**Density of AlN (wurtzite) as a function of biaxial strain in the (0001) plane**

For AlN (wurtzite), the biaxial strain in the (0001) plane is varied until the density is within 0.008 g/cm³ of 3.183 g/cm³. All runs use r2SCAN+D4 in the unnamed code. The data set contains runs at 0, +1, +2 and +3 % and at no other settings.

At +3 %, the first calculation yields 3.167 g/cm³. +1 % is chosen next. The value so far is too low, and stretching a crystal usually lowers its density. The run with +1 % gives 3.251 g/cm³. Target bracketed by +1 % and +3 %. Next run at +2 %: 3.208 g/cm³. The search ends without a match. The target 3.183 g/cm³ lies between the results for the adjacent settings +2 % and +3 %, and both are outside the tolerance. +3 % comes closest (3.167 g/cm³). A straight line between the two results gives about +2.6 %.

The following table lists every run described above, in order of execution.

<table>
<tr><th>strain (%)</th><th>density (g/cm³)</th></tr>
<tr><td>3</td><td>3.167</td></tr>
<tr><td>1</td><td>3.251</td></tr>
<tr><td>2</td><td>3.208</td></tr>
</table>